I looked for the pressure at which the lattice parameter c of Sb2TeS2 (I4/mmm) hits 12.25 Å (tolerance 0.03 Å), using r2SCAN in VASP 6.6.1. Runs are only available at 0, 2, 4 and 8 GPa.

At 0 GPa the result is 12.66 Å. The value is too high, and since pressure usually shortens the lattice parameters, the next run uses 2 GPa. It gives 12.44 Å. A linear estimate from the last two runs points to about 3.7 GPa, so I ran the nearest setting, 4 GPa: 12.27 Å. Close enough to 12.25 Å, so that ends the search after three runs.